Search over strain along [001] under uniaxial stress for a chosen minimum optical phonon frequency of GaCuS2 (P4/mmm)

Target: a minimum optical phonon frequency of 62.15 cm⁻¹ for GaCuS2 (P4/mmm), within 0.90 cm⁻¹. Setting varied: strain along [001] under uniaxial stress. Each run is calculated with PBE+D3(BJ) in GPAW 26.7.0. Calculations can be performed at -2.4, -1.6, -0.8 and 0 % only.

The search starts at 0 %, where the result is 72.74 cm⁻¹.
With the first run at an end of the range and its value too high, only one direction is left to explore. The workflow continues with −0.8 %: 68.21 cm⁻¹.
A straight line through the last two runs reaches the target at about −1.87 %. The nearest available setting is −1.6 %, which gives 62.22 cm⁻¹.
The target of 62.15 cm⁻¹ is met within the tolerance after three runs.